Finding the pressure at which HgPbSeS (R3m) reaches a target lattice parameter c

Calculations with LDA in CP2K are used to determine the pressure at which the lattice parameter c of HgPbSeS (R3m) equals 19.396 Å, within a tolerance of 0.020 Å. Only the settings 0, 1, 2 and 4 GPa can be used in the calculations.

We begin at 0 GPa and obtain 19.509 Å. It is known that pressure usually shortens the lattice parameters. With the present value too high, the search therefore continues with 1 GPa, and the result is 19.398 Å. With this value the target of 19.396 Å is met within the tolerance, and the search is finished.